## AlP (zinc blende): adjusting thickness of a film with (110) faces to reach a target electron affinity

We look for the thickness of a film with (110) faces that brings the electron affinity of AlP (zinc blende) to 4.523 eV, within 0.020 eV, calculating each setting with r2SCAN in VASP 6.6.1. The settings available for the runs are 5.8, 9.7, 13.5 and 17.4 Å, and no others.

The search opens with a run at 9.7 Å, which gives 4.572 eV. Too high so far. To learn which way to move, we add a run at 13.5 Å, which gives 4.532 eV. That result is close enough to the target of 4.523 eV, and we stop after two runs.